Which of 13 crystals that contain phosphorus has a minimum direct gap of 1.548 eV, within 0.080 eV? We calculated the minimum direct gap with PBEsol in VASP 6.6.1, one candidate at a time. For each candidate, the volume per atom is already available from earlier calculations and is given in the table below.

| candidate | structure | volume per atom (Å³) |
|---|---|---|
| Ga2AsP | Pm | 21.335 |
| Al5In3Sb4As2P2 | Cm | 27.000 |
| Li3AgPCl | R3m | 19.592 |
| Al2GaSb2P | Imm2 | 25.872 |
| Mg2AsP7 | P1 | 19.776 |
| Al5InP6 | C222 | 21.189 |
| BaSnPCl | R3m | 30.857 |
| Ga5In2P7 | R3m | 21.552 |
| Ga4SbAsP2 | Cm | 22.696 |
| BaHfP2O8 | P-3m1 | 14.787 |
| Al8Sb4AsP3 | R3m | 24.973 |
| B5SbAs2P2 | R3m | 13.611 |
| Ga4Sb2AsP | Cm | 24.708 |

Earlier results for crystals that contain phosphorus show that those with a larger volume per atom mostly have a smaller minimum direct gap. This trend was used to guide the choice among the candidates.

The calculation for BaHfP2O8, taken first, gives 4.553 eV. To lower the result, we selected a crystal with a larger volume per atom: Al5In3Sb4As2P2, at 27.000 Å³. Its calculation yields 0.455 eV. Linear estimation from the two most recent results points to a volume per atom of about 23.743 Å³. Among the remaining crystals, Ga4Sb2AsP, with 24.708 Å³, is closest and gave 0.168 eV. The value for Ga4Sb2AsP departs further from the target, against the expected trend, so the volume per atom evidently does not determine the outcome alone. Since the result is too low, Li3AgPCl, whose volume per atom is smaller at 19.592 Å³, was calculated next, giving 2.136 eV. A straight line through the two most recent results meets the target at a volume per atom near 21.121 Å³. The nearest remaining candidate, Al5InP6 with 21.189 Å³, gives 1.530 eV. As this value matches the target within the tolerance, the search ends with this crystal, after five runs in total.